We search 9 crystals of space group Pmm2 for a volume per atom of 24.648 Å³, within 0.900 Å³. One candidate is calculated at a time, with MS2 in GPAW.

For all candidates, the mean atomic mass is known in advance:

```
candidate	mean atomic mass (u)
InCuSeS	72.35
TaWCN	97.70
RuWCN	77.73
CaMgAsCl	43.69
AlGaInAsP2	58.07
ZrTaGe2	104.36
CaMgAsBr	54.80
CaMgAsI	66.55
AlGaAsP	50.65
```

In earlier results for crystals of space group Pmm2, the mean atomic mass and the volume per atom mostly move in opposite directions. A higher mean atomic mass points to a smaller volume per atom. This guides the search.

The first candidate is RuWCN. Its volume per atom comes out as 10.001 Å³. This is too low. So a crystal with a lower mean atomic mass is next: CaMgAsCl, with 43.69 u. It gives 24.367 Å³. The search is complete. This is the crystal it was looking for.